**Screening crystals of space group P3m1 for a target elastic constant C12**

This search looks among 12 crystals of space group P3m1 for an elastic constant C12 of 130.50 GPa within 2.00 GPa. Candidates are taken one by one, and each is calculated with PET-OMAD-S in UPET. The table below gives the volume per atom for each candidate, taken from earlier calculations.

```
candidate   volume per atom (Å³)
Y3Al2InN6                  14.95
HfMoSi                     17.37
GeSn2Te2Se                 27.77
MgSnN2                     14.04
Cd8Te3SeS4                 28.51
TiTaNb2C2                  13.51
Al2BP3                     17.38
Al2GaSb2As                 26.79
Si3GeSn2                   24.60
ZrHf2MoN4                  11.37
GeSn2C                     21.60
Al2InP3                    22.02
```

For crystals of space group P3m1, earlier results suggest that the elastic constant C12 is mostly lower where the volume per atom is larger. We use this as a guide.

Cd8Te3SeS4 is the first candidate. Its result is 40.81 GPa. The value is too low. ZrHf2MoN4, whose volume per atom is smaller at 11.37 Å³, comes next and gives 131.41 GPa. This crystal therefore meets the target of 130.50 GPa, and the search is complete.